This record covers a search among 12 films with (0001) faces for a surface energy of 0.80 J/m² within 0.06 J/m². The surface energy of each candidate was calculated individually, using PET-OMAD-S in UPET.

From earlier calculations, the mean nearest-neighbour distance was available for every candidate:

| candidate | crystal structure | film | mean nearest-neighbour distance (Å) |
|---|---|---|---|
| TiC(0001) | P6_3/mmc | 8.6 Å | 2.0561 |
| YOF(0001) | R-3m | 6.3 Å | 2.2746 |
| Mg3Au(0001) | P6_3/mmc | 4.3 Å | 2.7459 |
| Si3N4(0001) | P6_3/m | 5.9 Å | 1.6630 |
| Zn3Cu(0001) | P6_3/mmc | 4.3 Å | 2.6503 |
| WSn2(0001) | P6_222 | 15.0 Å | 2.7858 |
| ZnSnO3(0001) | R-3 | 4.7 Å | 1.9282 |
| RbMo3Te3(0001) | P6_3/m | 6.9 Å | 2.8004 |
| Li3Ga2(0001) | R-3m | 9.2 Å | 2.5735 |
| Al2O3(0001) | R-3c | 8.7 Å | 1.7975 |
| K(0001) | hcp | 3.9 Å | 4.6474 |
| Zr3C2(0001) | R-3c | 5.4 Å | 2.0246 |

Earlier results for films with (0001) faces showed that those with a larger mean nearest-neighbour distance mostly had a lower surface energy. This trend was used to choose the next candidate.

The search started with Zr3C2(0001), which gave 1.99 J/m².

The value was above the target. RbMo3Te3(0001) followed, with a larger mean nearest-neighbour distance of 2.8004 Å, and yielded 0.79 J/m².

The result met the target of 0.80 J/m² within the tolerance, so this was the crystal being sought.